## Screening crystals that contain silicon for a target band gap

Which of 12 crystals that contain silicon has a band gap of 3.03 eV, within 0.10 eV? I calculate the band gap candidate by candidate with mBJ in VASP. The crystal structures were relaxed beforehand with PBEsol. The mean atomic mass is already known for each candidate:

| candidate | mean atomic mass (u) |
|---|---|
| Ru2SiGe (P2_1) | 75.7 |
| Zn2SiSnO6 (R3) | 37.4 |
| SiSnS4 (I-4) | 45.8 |
| SnSiO4 (I-4m2) | 35.1 |
| Mg4SiGe3N8 (P1) | 28.5 |
| Si2SnO6 (C222) | 30.1 |
| ZrHf2SiO8 (I-4m2) | 50.4 |
| HfTiSiGeO8 (I-4m2) | 37.9 |
| Zn4SiGeO8 (P3m1) | 35.0 |
| Si2As3PO14 (P1) | 26.8 |
| HfSiC2 (P6_3mc) | 57.6 |
| ZnCdSi2O6 (Cm) | 33.0 |

In earlier results for crystals that contain silicon, the ones with a higher mean atomic mass have mostly shown a smaller band gap. This guides which candidate I try next. For the first candidate, HfTiSiGeO8, the result is 3.64 eV. Too high. The next candidate has a higher mean atomic mass: SiSnS4 (45.8 u). The result is 2.95 eV. This is the crystal sought. The search is complete.